For Mo4Te2Se3S3 (Pm), we want to find the biaxial strain in the (001) plane at which the minimum direct gap comes to 1.01 eV, within 0.01 eV. We answer this with calculations using PBE+D3(BJ) in GPAW. The settings available to us are limited to -3, -2, -1 and 0 %, so the search has to stay within these values.

The first run, at -2 %, gives 0.92 eV.

The result is lower than we want, but one run cannot tell us the direction to take. We therefore make a second run at -1 %, which gives 0.97 eV.

If we draw a straight line through the last two results, it meets the target at roughly -0.2 %. We take the closest available setting, 0 %, and get 1.01 eV.

That result lies within the tolerance, and we can stop here. The search took three runs.